At which pressure does the band gap of AlB2N3 (Cm) come to 3.609 eV, within 0.010 eV? I settle this with r2SCAN+rVV10 calculations in VASP. The set of settings I can compute is fixed to 0, 3, 6 and 12 GPa, and no other setting can be checked.

Run 1 is at 0 GPa. It gives 3.664 eV. The first run, at the extreme end of the available settings, gave a result that was too high, so only the settings on one side of it remain. I continue with 6 GPa, which gives 3.569 eV. The linear estimate from the last two runs is about 3.5 GPa. The closest setting is 3 GPa. It gives 3.615 eV. The result lies within the tolerance. I end the search after three runs.